### Selection of a crystal by defect formation energy from nitrogen interstitials

One candidate at a time, PET-MAD-S 1.6 calculations in UPET give the defect formation energy of 10 nitrogen interstitials, until one reaches 2.05 eV within 0.10 eV.

The table lists the maximum shift of a host atom of the candidates, taken from earlier calculations.

| candidate | crystal structure | defect | max. shift of a host atom (Å) |
|---|---|---|---|
| CoSi2 | fluorite | N interstitial, cell of 49 atoms | 1.41 |
| ScTi3N4 | Pm-3m | N interstitial, cell of 33 atoms | 0.65 |
| Cu | fcc | N interstitial, cell of 28 atoms | 0.11 |
| ZrNbCN | P3m1 | N interstitial, cell of 37 atoms | 0.22 |
| TaC | I4/mmm | N interstitial, −1.6% biaxial strain in the (001) plane, cell of 33 atoms | 0.33 |
| Al3NiPt | Cm | N interstitial, −0.5% biaxial strain in the (11-20) plane, cell of 31 atoms | 0.30 |
| Zr | hcp | N interstitial, cell of 37 atoms | 0.03 |
| Hf4BN3 | Pm-3m | N interstitial, cell of 33 atoms | 0.27 |
| Pd2Te3 | R-3 | N interstitial, cell of 41 atoms | 0.28 |
| ZrHfN2 | P-6m2 | N interstitial, cell of 37 atoms | 0.66 |

The choice is guided by earlier results for nitrogen interstitials: where the maximum shift of a host atom is larger, the defect formation energy is mostly higher as well.

The defect formation energy of the N interstitial in Pd2Te3, the first candidate, comes out as 2.80 eV. The value is above the target. A candidate with a smaller maximum shift of a host atom, the N interstitial in Cu at 0.11 Å, gives 2.00 eV. With the target of 2.05 eV met within tolerance, this crystal ends the search. In total, two runs were made.